### Picking one of the crystals that contain scandium by its Drude plasma energy

This page tracks a search through 8 crystals that contain scandium for a Drude plasma energy of 3.039 eV within 0.100 eV, with each candidate calculated separately in VASP at the PBEsol level.

The table below collects the volume per atom for every candidate, taken from earlier calculations.

| candidate | structure | volume per atom (Å³) |
|---|---|---|
| ScNi2Si2 | I4/mmm | 13.57 |
| ScB2 | P6/mmm | 9.86 |
| ScI2 | fluorite | 31.45 |
| ScAl2 | cubic Laves | 17.79 |
| ScZr2N3 | Immm | 11.58 |
| YScB4 | Immm | 10.89 |
| ScSb | rock salt | 24.50 |
| ScBr2 | fluorite | 24.73 |

To pick candidates, we rely on what earlier results for crystals that contain scandium show: those with a larger volume per atom mostly have a lower Drude plasma energy.

1. Starting with ScB2, the Drude plasma energy is 5.691 eV.
2. The target lies below this value. The next crystal should have a larger volume per atom, and ScSb, at 24.50 Å³, is chosen. Its result is 3.075 eV.

This is the crystal we were looking for, so the search ends here, after two runs.